This search aims to identify, among 10 crystals of space group R32, one whose band gap equals 2.0 eV within 0.1 eV. The band gap of each candidate is computed individually with PBEsol in SIESTA.

The formation energy of each candidate is known from earlier calculations and is listed below.

| candidate | formation energy (eV/atom) |
|---|---|
| KLiTa2O6 | −2.884 |
| Mn3Au3O8 | −0.783 |
| RbLiTa2O6 | −2.831 |
| ZrAl2PbO6 | −2.675 |
| Cu5As | 0.054 |
| SrZrAl2O6 | −3.171 |
| Co3Au3O8 | −0.415 |
| LaLu2YO6 | −3.541 |
| NaLiTa2O6 | −2.897 |
| YAlS3 | −1.582 |

Among crystals of space group R32, earlier results indicate that a higher formation energy mostly goes with a smaller band gap. The search uses this as a guide. Beginning with Co3Au3O8, the calculation yields a band gap of 0.0 eV. Because the result lies below the target, the choice falls on a crystal with a lower formation energy, namely RbLiTa2O6 (−2.831 eV/atom). The calculated value is 2.2 eV. A linear estimate through the last two points indicates a formation energy of about −2.611 eV/atom for the target. The remaining candidate nearest to this is ZrAl2PbO6, at −2.675 eV/atom, which gives 2.1 eV. This crystal is therefore the one sought, and the search ends here.